Which of 9 sheets that contain titanium has a density of states near the Fermi level of 0.493 states/eV per atom, within 0.009 states/eV per atom? The density of states near the Fermi level is calculated with rev-vdW-DF2 in Quantum ESPRESSO 7.5, one candidate at a time.

Earlier calculations give the mean nearest-neighbour distance of each candidate:

```
candidate           form  mean nearest-neighbour distance (Å)
TiTe2           5 layers                                 2.77
TiSe2       single layer                                 2.55
Zr2TiWSe8       2 layers                                 2.59
TiPbTe3         2 layers                                 2.88
TiPbSe3     single layer                                 2.66
HfTiTe2Se2  single layer                                 2.66
Ti3Te2Se4   single layer                                 2.60
TiMoTe4     single layer                                 2.75
Ti2PTe2         3 layers                                 2.60
```

Among sheets that contain titanium, a larger mean nearest-neighbour distance has mostly gone with a higher density of states near the Fermi level in earlier results, and the choice follows this.

The first run, for Ti2PTe2, gives 0.467 states/eV per atom. Too low, hence TiPbSe3, with mean nearest-neighbour distance 2.66 Å, which is larger. It gives 0.388 states/eV per atom. The result for TiPbSe3 moved away from the target, against the rule of thumb, so mean nearest-neighbour distance is not all that counts. The search continues. As the result falls short of the target, TiTe2, with a larger mean nearest-neighbour distance of 2.77 Å, is calculated next and gives 0.493 states/eV per atom. The result meets 0.493 states/eV per atom within the tolerance, and this crystal is the one looked for.